## Search over strain along [010] under uniaxial stress for a target minimum direct gap of FePI (Pmn2_1)

For FePI (Pmn2_1), the question was at which strain along [010] under uniaxial stress its minimum direct gap would equal 0.79 eV, within 0.01 eV. It was answered with G0W0@PBE calculations run in VASP 6.6.1. Relaxed structures were taken from prior PBEsol calculations. Runs were possible only at -2, -1, 0, +1 and +2 %.

A first run was made at -1 %, giving 0.88 eV.

The result lay above the target, and a second point was needed to find the direction. At 0 % the value was 0.83 eV.

The straight line through the two latest points met the target at about +0.8 %. At +1 %, the nearest available setting, the result was 0.79 eV.

Since this lay within the tolerance, the search was complete.